### Searching films that contain oxygen for a given ionisation energy

For 10 films that contain oxygen I look for an ionisation energy of 7.520 eV, allowing 0.100 eV. The ionisation energy is calculated in VASP with rev-vdW-DF2, one candidate after another. The structures used here had been relaxed beforehand with PBEsol, not with the method of the calculations themselves.

The following table collects the band gaps of the candidates, taken from earlier calculations.

| candidate | crystal structure | film | band gap (eV) |
|---|---|---|---|
| Sr2TiSnO6(100) | I4/m | 11.2 Å | 2.62 |
| ZnO(100) | – | 11 Å, Zn at the surface | 1.01 |
| HfTiO4(100) | C2/m | 10.0 Å | 2.00 |
| LuGaO3(001) | C2/m | 17.9 Å | 1.65 |
| Al2O3(0001) | R-3c | 6.5 Å | 4.99 |
| HfO2(100) | P4_2/nmc | 3.6 Å | 3.82 |
| Sr2PdO3(001) | – | 13 Å, Sr at the surface | 0.33 |
| SrCaPdO3(001) | – | 13 Å, Ca at the surface | 0.49 |
| TiO2(100) | P2_1/c | 9.4 Å | 2.29 |
| ZrO2(100) | Pca2_1 | 13.1 Å | 3.56 |

Earlier results for films that contain oxygen show that those with a larger band gap mostly have a higher ionisation energy, and I use this to guide the choice.

For LuGaO3(001), the first candidate, the result is 6.580 eV. The result stays under the target, so the next candidate should have a larger band gap. For Sr2TiSnO6(100), with 2.62 eV, I get 6.505 eV. The result for Sr2TiSnO6(100) moved away from the target, against the rule of thumb, so band gap is not all that counts. I continue the search. Since the result lies below the target, I choose a candidate with a larger band gap. It is ZrO2(100) (3.56 eV), and the result is 7.489 eV. So this is the crystal the search was meant to find.